The aim was to find which of 12 crystals of space group R-3m had a band gap of 2.172 eV, within 0.300 eV. The band gap was calculated with HSE06@PBE in GPAW, one candidate at a time. Before these calculations, all structures had been relaxed using PBE. The mean atomic mass was already known for every candidate, as listed below.

```
candidate,mean atomic mass (u)
SrCN2,31.9
Mg3ZnSn2O8,36.0
NaBiO2,66.0
ZrCdN2,57.9
Zr5SiN8,42.6
LiYF4,28.6
NaYF4,31.3
SrPbF4,61.8
Ag2ICl,94.5
KYF4,34.0
Zr4BiSb3O14,52.9
RbLaS2,72.1
```

Among crystals of space group R-3m, a higher mean atomic mass had mostly gone with a smaller band gap in earlier results, and the candidates were chosen accordingly.

Mg3ZnSn2O8 was calculated first and gave 2.992 eV.

Since the value was above the target, the search moved to a higher mean atomic mass with Zr5SiN8, at 42.6 u, which gave 2.011 eV.

This crystal met the tolerance, and the search stopped after two runs.